Among 12 crystals of two elements, which one has a density close to 13.29 g/cm³? We accept anything within 0.40 g/cm³. Each run is a PBE calculation in VASP.

For each candidate, the mean atomic mass is already known. Here it is:

| candidate | structure | mean atomic mass (u) |
|---|---|---|
| SnCl | I-4m2 | 77 |
| Ti3Al2 | P4/m | 40 |
| Ti3O4 | P6/mmm | 30 |
| Ge5Sn | P3m1 | 80 |
| TiTa3 | Cu3Au type | 148 |
| Ir5Ru | P-3m1 | 177 |
| Ba8H | Fm-3m | 122 |
| SiO3 | Im-3m | 19 |
| NaBe2 | P4/mmm | 14 |
| KAg3 | Cu3Au type | 91 |
| CdF4 | Im-3m | 38 |
| MoTe2 | CdI2 type | 117 |

Here is a rule of thumb for crystals of two elements. When the mean atomic mass is higher, the density is mostly higher, too. Earlier results support this, and we use it to choose.

The search begins with MoTe2. Its density is 6.97 g/cm³.

Too low. We move to Ir5Ru, whose mean atomic mass is higher at 177 u. That gives 20.41 g/cm³.

Use the last two results for a linear estimate. It gives a mean atomic mass near 145 u. The best match left is TiTa3, at 148 u, which gives 13.36 g/cm³.

That result falls inside the tolerance. The search ends here with this crystal, after three runs.